There are 8 sheets that contain germanium to choose from. We want one whose band gap is 0.381 eV, to within 0.070 eV. The band gap is calculated for each candidate in turn, with GPAW at the PBE+D3(BJ) level.

The table below shows the mean nearest-neighbour distance for each candidate. These values come from earlier calculations.

| candidate | form | mean nearest-neighbour distance (Å) |
|---|---|---|
| GeSe2 | single layer | 2.57 |
| GeSnSe4 | 2 layers | 2.61 |
| SiGeP2 | single layer | 2.30 |
| GeAsSe | single layer | 2.41 |
| GeP | 3 layers | 2.36 |
| GeSn3Se4S4 | 2 layers | 2.56 |
| Ge2P2Te | 3 layers | 2.43 |
| CrGeTe3 | 2 layers | 2.59 |

The choice is guided by earlier results for sheets that contain germanium. They show that a larger mean nearest-neighbour distance mostly comes with a smaller band gap.

The first candidate is GeSe2. Its band gap comes out as 0.000 eV. Below target. The next choice is GeSn3Se4S4, with a smaller mean nearest-neighbour distance of 2.56 Å. Its result is 0.420 eV. This crystal meets the target of 0.381 eV within the tolerance. We stop here, after two runs.